How the pressure must be set to reach the wanted effective hole mass in LaSc2AlO6 (R3)

Find the pressure that brings the effective hole mass of LaSc2AlO6 (R3) to 1.763 mₑ within 0.010 mₑ. Calculations use LDA in CP2K. Structural relaxation had been carried out beforehand with PBE. The available settings are 0, 3, 6, 9 and 12 GPa. Runs cannot be performed anywhere else.

The first run, at 0 GPa, gives 2.059 mₑ. The first run, at the outermost setting, gave a value that is too high. With that, the search can only move in one direction. Next comes 3 GPa, with a result of 1.959 mₑ. A straight line through the two latest results meets the target near 8.9 GPa, so the next run is at 9 GPa: 1.817 mₑ. Linearly, the target would lie at about 11.3 GPa. The closest setting available is 12 GPa. It gives 1.765 mₑ. This falls within the tolerance, which ends the search.

The table below lists every run described above, in the order in which it was carried out.

```
pressure (GPa),hole mass (mₑ)
0,2.059
3,1.959
9,1.817
12,1.765
```